The question is which of these 10 crystals of space group Cmmm has a maximum zone-centre phonon frequency without LO shift of 618.5 cm⁻¹, within 20.0 cm⁻¹. The maximum zone-centre phonon frequency without LO shift is calculated with PET-OMAD-S in UPET 0.3.1, one candidate at a time.

Earlier calculations give the volume per atom for every candidate, listed below.

```
candidate	volume per atom (Å³)
W2SeO9	13.992
Sc7InN8	11.317
Si2GeSnO8	9.270
NbAl6W	15.219
ScAlIn2N4	11.240
Ta3WS8	19.119
Al3Rh2Ir	13.184
NbSbS4	22.605
IrWO4	10.963
Ta4Si3Ge	15.670
```

The choice follows a trend seen in earlier results for crystals of space group Cmmm: those with a larger volume per atom mostly have a lower maximum zone-centre phonon frequency without LO shift.

1. The first candidate is Ta4Si3Ge, with a maximum zone-centre phonon frequency without LO shift of 390.9 cm⁻¹.
2. To bring the value up, the next candidate has a smaller volume per atom: Sc7InN8 (11.317 Å³). The result is 629.7 cm⁻¹.

This is close enough to 618.5 cm⁻¹, and the search ends here after two runs.